Among 12 crystals that contain thallium, a crystal with a band gap of 1.249 eV, within 0.200 eV, is sought. Each band gap comes from a PW91 calculation in FLEUR, done one candidate after another. All calculations start from structures relaxed with PBE. The table lists the mean atomic mass of each candidate, which is already known.

| candidate | mean atomic mass (u) |
|---|---|
| Tl2SnCl6 (Fm-3m) | 82.2 |
| AlTlH4 (C2/c) | 39.2 |
| LiTlF4 (R-3m) | 47.9 |
| Tl2SiF6 (Fm-3m) | 61.2 |
| GaTlTe2 (R-3m) | 132.3 |
| MgTlH3 (cubic perovskite) | 46.3 |
| Tl2PdCl4 (P4/mmm) | 93.9 |
| TlBiTe2 (R-3m) | 167.1 |
| Cs2LaTlCl6 (Fm-3m) | 82.2 |
| Sr2TlAsI2 (P-6m2) | 118.1 |
| TlSbTe2 (R-3m) | 145.3 |
| Li3TlTe3 (Pm-3m) | 86.9 |

In earlier results for crystals that contain thallium, crystals with a higher mean atomic mass mostly show a smaller band gap, and the candidates are chosen accordingly. Cs2LaTlCl6 is the first candidate. Its band gap is 3.869 eV. Too high. Next comes TlSbTe2, whose mean atomic mass is higher at 145.3 u, and it gives 0.179 eV. Drawing a straight line through the last two results points to a mean atomic mass of about 127.0 u. GaTlTe2, with 132.3 u, is nearest among those left and gives 0.000 eV. Contrary to the rule of thumb, the value for GaTlTe2 is further from the target, so more than mean atomic mass matters. The search proceeds. Tl2PdCl4 follows, as its mean atomic mass of 93.9 u is lower and the last result was too low. The result is 1.072 eV. That value lies within the tolerance, and the search among crystals ends here after four runs.